The goal is a volume per atom of 31.083 Å³, within 0.070 Å³, for CdPbS2 (P3m1). The setting to adjust is the pressure, and each run uses PBE in CP2K 2026.2. The settings that can be run are 0, 0.5, 1, 1.5 and 2 GPa, and nothing in between.

We start at 2 GPa and obtain 29.644 Å³. So far the result is too low, and it is known that pressure lowers the volume per atom. The search therefore continues with 1.5 GPa and obtains 29.977 Å³. Next, a linear estimate from the last two runs gives about −0.16 GPa, so the run is made at 0 GPa. It gives 31.098 Å³. With this, the result is within the tolerance and we stop after three runs.

In the table that follows, the runs described above are given in the same order as they were run.

| pressure (GPa) | volume per atom (Å³) |
|---|---|
| 2 | 29.644 |
| 1.5 | 29.977 |
| 0 | 31.098 |